To find the strain along [0001] under uniaxial stress that brings the volume per atom of GaBO3 (R-3c) to 8.51 Å³ within 0.01 Å³, a series of PBEsol calculations was run in ABINIT 10.8.3. Calculations are, however, available only at -1.6, -0.8, 0, +0.8 and +1.6 %, so the answer must be drawn from these settings alone.

At 0 %, the calculation yields 8.59 Å³. Because stretching a crystal usually gives it more volume, a value that is too high indicates which side of the range to explore. The next run, at -1.6 %, yields 8.50 Å³. This falls within the tolerance, and the search concludes after two runs.